Which of 11 crystals of space group Cm gives a formation energy of -0.73 eV/atom? We accept results within 0.05 eV/atom. Calculations use MACE-MPA-0+D3(BJ) in MACE, one candidate at a time. The table below shows the mean nearest-neighbour distance for each candidate. These values come from earlier calculations.

| candidate | mean nearest-neighbour distance (Å) |
|---|---|
| Al8Se7S | 2.42 |
| W4SeS7 | 2.42 |
| LaY2ScO6 | 2.20 |
| Y2Sc3InN6 | 2.28 |
| MgZnCd2Se4 | 2.54 |
| Ta2As3P | 2.56 |
| Cd4HgSe5 | 2.66 |
| WMo3SeS7 | 2.41 |
| Hf4Se3S5 | 2.56 |
| GaInSe2 | 2.52 |
| Sn4Se5S3 | 2.64 |

We pick candidates using earlier results for crystals of space group Cm. In that group, mean nearest-neighbour distances and formation energies mostly rise together.

1. The search begins with Cd4HgSe5, which gives -0.50 eV/atom.
2. This is too high. So we pick a crystal with a smaller mean nearest-neighbour distance: Sn4Se5S3, at 2.64 Å. It gives -0.46 eV/atom.
3. The result for Sn4Se5S3 does not follow the trend. The mean nearest-neighbour distance is not the only thing that counts. Since the value is too high, we look for a smaller mean nearest-neighbour distance. Ta2As3P has 2.56 Å. It gives -0.56 eV/atom.
4. Too high. We move to a smaller mean nearest-neighbour distance and try GaInSe2 (2.52 Å). The result is -0.55 eV/atom.
5. GaInSe2 went the wrong way. The mean nearest-neighbour distance alone does not decide the outcome. Since the value is too high, we look for a smaller mean nearest-neighbour distance. Al8Se7S has 2.42 Å. It gives -0.69 eV/atom.

This crystal matches the target within the tolerance. The search is done.